### Finding the pressure that sets the maximum zone-centre phonon frequency without LO shift of TiTaRu2 (P4/mmm)

At which pressure does the maximum zone-centre phonon frequency without LO shift of TiTaRu2 (P4/mmm) reach 279.61 cm⁻¹, within 0.70 cm⁻¹? Calculations with PBEsol in VASP 6.6.1 answer this. Only the values 0, 2, 4 and 8 GPa can be sampled in the calculations.

At 0 GPa, the first run gives 275.41 cm⁻¹. Run one used the outermost setting, and the value came out too low. The remaining settings are all on one side. The search moved to 4 GPa. This run gave 282.67 cm⁻¹. The last two runs, joined by a straight line, point to about 2.3 GPa. At 2 GPa, the nearest available setting, the result is 279.15 cm⁻¹. The result is within the tolerance, so the search stops. In total we made three runs.

The table below lists all runs in the order in which they were made.

| pressure (GPa) | max. phonon at Γ, no LO shift (cm⁻¹) |
|---|---|
| 0 | 275.41 |
| 4 | 282.67 |
| 2 | 279.15 |